**Search over biaxial strain in its plane for a chosen band gap of LuYCl6 (single layer)**

At which biaxial strain in its plane does the band gap of LuYCl6 (single layer) come to 5.09 eV, within 0.01 eV? This was determined from LDA calculations in FLEUR MaX-R8.1. All structures were relaxed with PBEsol before these calculations were carried out. The available settings are limited to 0, +0.75, +1.5 and +3 %.

Starting at 0 %, the result is 4.97 eV. A result that is too low at the edge of the range leaves only one direction open. Accordingly, +0.75 % was chosen next, giving 5.02 eV. The linear estimate based on the last two points is about +1.80 %. Since +1.5 % is the nearest setting that can be used, it was run next and yields 5.06 eV. The change was in the right direction but too small, so the next run was made further on, at +3 %. This gives 5.09 eV. The target of 5.09 eV is thus met within tolerance, and the search stops here.